The pressure at which WGeO5 (I4mm) attains a band gap of 1.900 eV, within 0.007 eV, is sought through calculations with PBE in VASP. The computed data cover only the settings 0, 2, 4 and 8 GPa.

A first calculation at 0 GPa yields 1.829 eV. A value below the target at the outermost setting leaves settings on one side only. The next, 4 GPa, yields 1.880 eV. Going further in the same direction, the run at 8 GPa gives 1.917 eV. Neither 4 GPa nor 8 GPa, adjacent among the available settings, gives a result within the tolerance of the target value, although the target of 1.900 eV lies between them. The best available is 8 GPa, at 1.917 eV. The straight line joining the two results meets the target at about 6.2 GPa.